Which biaxial strain in the (001) plane gives ZrTiN2O (Cc) an effective hole mass of 1.80 mₑ, within 0.02 mₑ? Runs with PBE in the unnamed code settle the question. Calculations are available only at the following settings: -3, -2, -1 and 0 %.

The search begins at 0 %, with a result of 1.48 mₑ. Since the first run sat at the edge of the available settings and fell short, the next run uses -1 % from the remaining side. The result is 1.58 mₑ. A straight line through the last two runs reaches the target at about -3.2 %. The nearest available setting, -3 %, gives 1.79 mₑ. With 1.79 mₑ at -3 %, the target of 1.80 mₑ is met after three runs.